**CdCu2SiTe4 (I-42m): search over strain along [110] under uniaxial stress for a target volume per atom**

Question for this entry: at which strain along [110] under uniaxial stress does the volume per atom of CdCu2SiTe4 (I-42m) come to 27.358 Å³ (within 0.020 Å³)? I answer it with PBEsol runs in GPAW. The settings open to me are 0, +0.8, +1.6 and +2.4 %, and nothing else.

First setting tried: 0 %. Result: 27.226 Å³. Result is too low. From physics, stretching a crystal usually gives it more volume. Next I ran +0.8 %, and it gave 27.305 Å³. The linear estimate from the last two runs is about +1.34 %. I used +1.6 %, the closest setting, and got 27.398 Å³. I have to stop without a match. The target of 27.358 Å³ falls between the results for +0.8 % and +1.6 %, and no setting lies between those two. Neither result is close enough. +1.6 % comes nearest, at 27.398 Å³. Interpolating linearly, the target would be reached at about +1.26 %.

The table below collects the runs from this entry in the order I ran them.

\begin{tabular}{lr}
\hline
strain (\%) & volume per atom (Å³) \\
\hline
0 & 27.226 \\
0.8 & 27.305 \\
1.6 & 27.398 \\
\hline
\end{tabular}